Finding the strain along [100] under uniaxial stress at which TaW (Cmmm) reached a chosen mean nearest-neighbour distance

The aim of this part was to find the strain along [100] under uniaxial stress at which the mean nearest-neighbour distance of TaW (Cmmm) reached 2.766 Å, within 0.001 Å. To answer this, calculations were run with PBEsol in VASP. The only settings at which runs could be carried out were -3, -1.5, 0, +1.5 and +3 %.

The search began at 0 %, with a result of 2.769 Å.

At this point the value was too high. From physics, stretching a crystal usually moves its atoms apart. Following this, −3 % was run next and gave 2.761 Å.

From a straight line through the two most recent runs, the target lay at about −1.1 %. The next run was made at −1.5 %, the nearest available setting, and gave 2.766 Å.

As this was close enough to 2.766 Å, the search was finished.

The table below gives every run that was made, in the order in which it was done.

```
strain (%)	mean nearest-neighbour distance (Å)
0	2.769
-3	2.761
-1.5	2.766
```